The question is at which share of Ga replaced by In the mean nearest-neighbour distance of Ga2O3 (R-3c) reaches 1.9328 Å, within 0.0100 Å. I answer it with PBEsol calculations in VASP. My calculations are restricted to the settings 0, 25, 50, 75 and 100 %, so I cannot evaluate any value in between.

The first run, at 50 %, gives 1.9794 Å.

The value is too high, but I do not yet know the direction. At 100 %, I obtain 2.1331 Å.

A straight line through the last two runs reaches the target at about 35 %. The nearest available setting is 25 %, which gives 1.9558 Å.

The direction was right, but the step too short. At 0 %, further on, the result is 1.9317 Å.

This is close enough to 1.9328 Å, so no further run is needed.

Interpolated between the runs, the value of exactly 1.9328 Å lies at about 1.1 %.